# Matching the formation energy to a target across crystals that contain tungsten

Task: among 8 crystals that contain tungsten, find one with a formation energy of -0.903 eV/atom ± 0.030 eV/atom. Each candidate is calculated separately with rev-vdW-DF2 in VASP. Earlier calculations give the following mean nearest-neighbour distances for the candidates.

| candidate | mean nearest-neighbour distance (Å) |
|---|---|
| V2WMoTe8 (P-6m2) | 2.717 |
| W3MoTe4Se4 (Cm) | 2.607 |
| ReWTe3Se (P3m1) | 2.662 |
| VWTe2S2 (P-6m2) | 2.559 |
| WAsBr (P-6m2) | 2.639 |
| W4TeSe4S3 (P3m1) | 2.512 |
| ZrWSn2S4 (P-6m2) | 2.526 |
| CuW (CsCl type) | 2.616 |

Guide for the choice: in earlier results for crystals that contain tungsten, the formation energy was mostly higher where the mean nearest-neighbour distance was larger.

We start with ReWTe3Se and obtain 0.022 eV/atom.

Too high, so next comes a crystal with a smaller mean nearest-neighbour distance: ZrWSn2S4, at 2.526 Å. It gives -0.899 eV/atom.

That is the crystal sought. Search complete after two runs.